Screening crystals of space group P3m1 for a target mean nearest-neighbour distance

Using PBEsol in the unnamed plane-wave code, we calculate the mean nearest-neighbour distance of one candidate after another from 8 crystals of space group P3m1 until one comes within 0.03 Å of 2.65 Å.

For each candidate we already know the mean atomic mass, as listed below.

```
candidate	mean atomic mass (u)
Nb2W2CN3	75.9
Al3GaIn2Sb6	92.6
Y3AlN4	43.7
MgZn2O3	33.8
Ta3MoN2	111.1
TiCdN2	47.1
SiC2	17.4
Zn6Te3Se2S	80.4
```

Since earlier results for crystals of space group P3m1 show the mean nearest-neighbour distance mostly to be larger when the mean atomic mass is higher, the candidates are chosen with this in mind.

1. Starting with Y3AlN4, we obtain a mean nearest-neighbour distance of 2.11 Å.
2. Since the value falls short of the target, the next candidate should have a higher mean atomic mass. This is Al3GaIn2Sb6, at 92.6 u, which yields 2.69 Å.
3. From the last two results, a straight line suggests a mean atomic mass of about 89.2 u. The remaining candidate closest to this is Zn6Te3Se2S (80.4 u), giving 2.47 Å.

At this point the search stops. To fit, a crystal would need a mean atomic mass somewhere between 80.4 u and 92.6 u, as the rule behind the search and the values obtained so far suggest. None of the untried candidates has a mean atomic mass in that interval. The nearest value was 2.69 Å, for Al3GaIn2Sb6.